How to set the share of Ni replaced by Pt so that MnFeNi5Pd (Amm2) reaches a chosen net spin moment per atom

The question is at which share of Ni replaced by Pt the net spin moment per atom of MnFeNi5Pd (Amm2) reaches 1.225 μB, within 0.002 μB. I answered it with PBE calculations in GPAW 26.7.0. The choice is limited to 0, 40, 60, 80 and 100 %, so any answer has to be one of those.

I started at 60 %, which gives 1.200 μB. Too low, but a single run doesn't show the trend. A second run at 40 % gives 1.220 μB.

The last step helped but fell short, so the next run goes further, to 0 %. The result is 1.226 μB. The result is within the tolerance around the target, which ends the search after three runs.

Below is a summary of every calculation mentioned above, listed in the order it was done.

| share replaced (%) | net moment per atom (μB) |
|---|---|
| 60 | 1.200 |
| 40 | 1.220 |
| 0 | 1.226 |